Using PBE in CP2K, the Young's modulus is calculated for one candidate after another, in order to find which of 12 crystals of space group P4/mmm reaches 194.4 GPa within 8.0 GPa.

The volume per atom of each candidate is known from earlier calculations and is listed below.

| candidate | volume per atom (Å³) |
|---|---|
| SrZrSeO2 | 19.4 |
| SrCaH4 | 15.3 |
| Al2NiRu | 12.9 |
| CaZrSeO2 | 18.9 |
| BaZrSeO2 | 20.3 |
| ZrTiN2 | 11.1 |
| Al2CuIr | 13.6 |
| In2TeSe | 28.8 |
| Rb2Zr2O5 | 17.3 |
| TaAl6W | 15.6 |
| LaIn2Sn | 28.0 |
| SnPbTe2 | 34.4 |

The choice is guided by earlier results for crystals of space group P4/mmm: where the volume per atom is larger, the Young's modulus mostly takes a smaller value.

The search begins with ZrTiN2. Its Young's modulus is calculated to be 407.8 GPa.

The value is too high. Taking LaIn2Sn next, whose volume per atom is 28.0 Å³ and thus larger, gives 62.9 GPa.

A straight line through the last two results puts the target at a volume per atom of about 21.6 Å³. Of the crystals left, BaZrSeO2 comes nearest, with 20.3 Å³. It gives 148.3 GPa.

The last two results, joined by a straight line, point to a volume per atom of about 16.1 Å³. The nearest candidate left is TaAl6W (15.6 Å³), which gives 112.1 GPa.

The rule of thumb fails for TaAl6W, whose result moved away from the target. The volume per atom is thus not decisive on its own, and further candidates are calculated. To raise the result, the search moves to a smaller volume per atom: Al2NiRu, with 12.9 Å³, gives 254.2 GPa.

The last two results suggest, by a linear estimate, a volume per atom of about 14.0 Å³. Al2CuIr is closest among those left, at 13.6 Å³. It yields 189.2 GPa.

This lies within the tolerance, and the crystal is accordingly the one sought.